At what biaxial strain in its plane does the band gap of MoSeS (single layer) come to 0.938 eV, within 0.020 eV? This is settled by calculations with tblite 0.8.0 using GFN1-xTB. Only the settings -1, 0, +1 and +2 % are accessible to the calculations, which restricts the comparison to these points.

The opening run is made at 0 % and returns 1.234 eV.

The result exceeds the target, but one run alone does not reveal which way to move, so a further calculation at +2 % follows and gives 0.942 eV.

This value is within the tolerance of the target, so no further runs were needed, and the search was complete after two runs.